Finding the pressure that gives WSi2 (I4/mmm) a chosen shortest interatomic distance

Aim: find the pressure at which WSi2 (I4/mmm) has a shortest interatomic distance of 2.581 Å, within 0.006 Å. Method: PBE, run in the unnamed plane-wave code. Calculations are limited to -2, 0, 1.8, 9, 18, 45 and 60 GPa.

The search begins at 0 GPa, which gives 2.605 Å. The value so far is too high. Since pressure usually brings the atoms closer together, the next setting is 9 GPa, on the side this points to. It gives 2.584 Å. That is within the tolerance, so the search ends here.